We search 9 crystals that contain tellurium for a minimum direct gap of 2.1 eV, within 0.1 eV. Each candidate is calculated in turn with evGW@r2SCAN in VASP. Before these calculations, the structures were relaxed with a different method, PBEsol. The known mean atomic mass of the candidates is as follows.

```
candidate    structure  mean atomic mass (u)
Mg2ZnPbTe4          Cm                   104
MgCdTeSe          P3m1                    86
LiIn3Sb2Te2      P-4m2                   106
ZnCdTeSe          P3m1                    96
ZnCd3Te4         P-43m                   114
Mg2ZnHgTe4          Cm                   103
BeCdTeSe          P3m1                    82
AgBiTe2            R3m                   143
Mg2ZnCdTe4          Cm                    92
```

The choice follows a trend seen in earlier results for crystals that contain tellurium. Those with a higher mean atomic mass mostly have a smaller minimum direct gap. The first candidate is Mg2ZnPbTe4. Its minimum direct gap comes out at 2.4 eV. Too high. The next candidate should have a higher mean atomic mass. ZnCd3Te4, at 114 u, gives 2.0 eV. This meets the target of 2.1 eV, so the search ends here.